## On the share of Al replaced by Ga required for a prescribed density of Al2Te5 (C2/m)

The question addressed here is at which share of Al replaced by Ga the density of Al2Te5 (C2/m) reaches 5.77 g/cm³, within 0.04 g/cm³. It is answered by r2SCAN+D3(BJ) calculations in the unnamed code. The available runs are restricted to 0, 25, 50, 75 and 100 %, and no intermediate settings can be computed.

Starting at 75 %, the calculation returns 5.57 g/cm³.

This is below the target. To establish which way the value changes, a second run is made at 100 %, with the result 5.75 g/cm³.

Since this is within the tolerance, the search terminates here, having required two runs.